Calculations with PBE, performed in SIESTA, were used to establish at which strain along [001] under uniaxial stress the minimum direct gap of Ge5SnN8 (F-43m) came to 1.391 eV within a tolerance of 0.008 eV. The calculations were restricted to -1.6, -0.8, 0, +0.8 and +1.6 %, and no other settings were available.

Starting at +1.6 %, the calculation gave a value of 1.263 eV. Because the opening run sat at an extreme of the range and its result fell short of the target, the search continued from the one side left open. Setting 0 % was tried next and yielded 1.375 eV.

Since the last step had not gone far enough, the next run was made beyond it, at -1.6 %, yielding 1.414 eV. A linear estimate from the last two runs placed the target near -0.66 %. The run was made at the closest available setting, -0.8 %, and gave 1.395 eV. This met the target of 1.391 eV within the tolerance, and no further runs were made.